At which biaxial strain in the (001) plane does the volume per atom of Ni2Pt2Si3Ge (P4mm) reach 13.66 Å³, within 0.03 Å³? We answer this with PET-OMat-S calculations in UPET 0.3.1. Runs are only possible at the following settings: -2, -1, 0, +1 and +2 %.

The search begins at 0 %, with a result of 13.80 Å³. It is well established that stretching a crystal usually gives it more volume. With the current value too high, the sensible next choice is −2 %, and it yields 13.50 Å³. A linear estimate through the two most recent results points to about −0.9 %. At −1 %, the nearest setting available, we get 13.65 Å³. This is close enough to the target of 13.66 Å³, within the tolerance, and the search ends after three runs.